This example asks at which share of N replaced by P the volume per atom of ScGaN2 (P4/mmm) equals 18.30 Å³, to within 0.40 Å³. We answer it by calculations in MACE with MACE-MPA-0. Calculations are available only at the following settings: 0, 25, 50, 75 and 100 %.

We start at 75 % and obtain 16.48 Å³. This is too low, and a single run does not show which way to go. So a second run is made at 100 %. It gives 18.36 Å³. The search therefore ends after two runs, since the result is within the tolerance. An interpolation between the runs places a value of exactly 18.30 Å³ at roughly 99.2 %.